The question is which of 15 crystals that contain tantalum reaches an elastic constant C11 of 409.2 GPa, within 10.0 GPa. We answer it by calculating one candidate after the other with PET-MAD-S 1.6 in UPET 0.3.1.

For each candidate, the table lists the mean nearest-neighbour distance from earlier calculations.

```
candidate,structure,mean nearest-neighbour distance (Å)
Hf2TaC3,P-3m1,2.272
TaAg3,Cu3Au type,2.898
TaNbS8,P422,2.248
TiTaAl2,P3m1,2.821
HfTa2NbC4,R3m,2.244
TaWMoP3,P3m1,2.471
Ta3NbC4,R-3m,2.229
Ta2NbC3,P-3m1,2.228
TaNb2Ru9,P4/mmm,2.737
SrTa3C6,R3m,1.720
Ta3WC4,R-3m,2.210
Ti6Ta,I4/mmm,2.830
HfTaNbN3,I4mm,2.190
KTaS3,cubic perovskite,2.621
Hf2Ta3C5,I4/mmm,2.238
```

We let earlier results for crystals that contain tantalum guide the choice. In those, a larger mean nearest-neighbour distance mostly came with a lower elastic constant C11. The search opens with Ti6Ta. Its elastic constant C11 is 82.7 GPa. This is too low, so we turn to a crystal with a smaller mean nearest-neighbour distance: HfTaNbN3, whose mean nearest-neighbour distance is 2.190 Å. It gives 429.4 GPa. A linear estimate from the last two results points to a mean nearest-neighbour distance of about 2.227 Å. Of those left, Ta2NbC3 is nearest at 2.228 Å. It gives 410.4 GPa. That is close enough to the target of 409.2 GPa, so this crystal is our answer.